### Locating a target mean nearest-neighbour distance within crystals of space group Pmmn

This search determines which of 13 crystals of space group Pmmn reaches a mean nearest-neighbour distance of 2.07 Å within 0.03 Å. The mean nearest-neighbour distance is obtained with PBEsol in VASP, for one candidate per run.

The mean atomic mass of each candidate is already known and is listed below.

| candidate | mean atomic mass (u) |
|---|---|
| K3AuGe4 | 75.60 |
| TaPt3 | 191.55 |
| Rb3AuGe4 | 92.99 |
| ZnSnO2 | 54.02 |
| NaCoO2 | 28.48 |
| ScTaZnAs | 91.55 |
| Al2GaN3 | 27.62 |
| InAlN2 | 42.45 |
| HfTiC2 | 62.59 |
| MgPbS2 | 73.91 |
| Cs3AuGe4 | 110.78 |
| Nb2CN | 52.96 |
| ZrSnO4 | 45.66 |

The choice is guided by earlier results for crystals of space group Pmmn: in these, the mean nearest-neighbour distance is mostly larger where the mean atomic mass is higher.

1. Candidate 1: ZnSnO2. Calculated mean nearest-neighbour distance: 2.14 Å.
2. To lower the result, ZrSnO4 is chosen, whose mean atomic mass is lower (45.66 u). Its value is 2.05 Å.

The search is complete: the crystal sought has been identified after two runs.